**The biaxial strain in the (0001) plane that gives AlBN2 (P3m1) a chosen birefringence**

This entry finds the biaxial strain in the (0001) plane at which the birefringence of AlBN2 (P3m1) reaches -0.014, within 0.002. Calculations with PBEsol in VASP 6.6.1 supply each value. Only the settings -0.75, 0, +0.75 and +1.5 % are available for this search.

At 0 %, the first calculation gives 0.003. Too high so far. Since one run cannot show the direction, the search tries -0.75 % next, which gives 0.019. The last two runs, joined by a straight line, point to about +0.80 %. The search takes +0.75 %, the nearest available, and obtains -0.013. This lies within the tolerance, so the search stops here.